**Screening films with (001) faces for a chosen ionisation energy**

The question is which of 9 films with (001) faces has an ionisation energy of 7.077 eV within 0.080 eV. To answer it, we calculate the ionisation energy with r2SCAN in VASP, taking the candidates one by one. Before these calculations were made, the crystal structures had been relaxed with a different method, PBEsol.

The table below gives the band gap of every candidate, taken from earlier calculations.

| candidate | crystal structure | film | band gap (eV) |
|---|---|---|---|
| Na3Ag2Cl5(001) | – | 14 Å, Ag at the surface | 2.27 |
| MnWO4(001) | P2/c | 7.5 Å | 1.32 |
| SiGe(001) | C2/m | 13.4 Å, H-capped | 1.18 |
| TiGeO4(001) | P-42_1m | 11.8 Å | 2.06 |
| CaMgO4(001) | P2_1/c | 10.3 Å | 3.68 |
| PtSb2(001) | Pa-3 | 12.9 Å | 0.19 |
| Sc2GaN3(001) | I4/mmm | 19.7 Å | 0.65 |
| SnO2(001) | rutile | 9.6 Å | 1.08 |
| NaCl(001) | – | 14 Å, Na at the surface | 5.94 |

Since earlier results for films with (001) faces mostly pair a larger band gap with a higher ionisation energy, we can use the band gap to steer the search among these candidates.

For the first candidate, Sc2GaN3(001), the ionisation energy comes to 3.584 eV.

To raise the result, a candidate with a larger band gap is selected: NaCl(001) (5.94 eV), giving 7.031 eV.

That falls within the tolerance, so the search ends here with this crystal after two runs.